**The maximum zone-centre phonon frequency without LO shift of crystals of space group I4mm and the search for a set value**

The task: find, among 9 crystals of space group I4mm, one with a maximum zone-centre phonon frequency without LO shift of 218.29 cm⁻¹, to within 20.00 cm⁻¹. Each candidate is calculated separately with MACE-MPA-0 in MACE.

The table below gives the mean atomic mass of all candidates. These values are known beforehand.

| candidate | mean atomic mass (u) |
|---|---|
| Ti2SnN2O | 43 |
| CoIrRuSi6 | 58 |
| SnPb2SeS2 | 113 |
| ZrHfVN3 | 60 |
| Ba3NbRhO7 | 60 |
| Li6PbO5 | 27 |
| Ba3TaRhO7 | 67 |
| BaGaNi2Si | 71 |
| Ba3VRhO7 | 56 |

Earlier results for crystals of space group I4mm give a useful rule. A higher mean atomic mass mostly comes with a lower maximum zone-centre phonon frequency without LO shift. So the mean atomic mass guides the choice.

1. We start with Ti2SnN2O. The result is 607.97 cm⁻¹.
2. Above the target. Next candidate: BaGaNi2Si, with a higher mean atomic mass of 71 u. Result: 327.19 cm⁻¹.
3. Since the result is too high, we choose a crystal with a higher mean atomic mass. This is SnPb2SeS2, at 113 u. Its result is 191.84 cm⁻¹.

Result: no match. By the search rule and the data so far, the mean atomic mass should lie between 71 u and 113 u. The remaining candidates all fall outside this range. Closest result: SnPb2SeS2, with 191.84 cm⁻¹.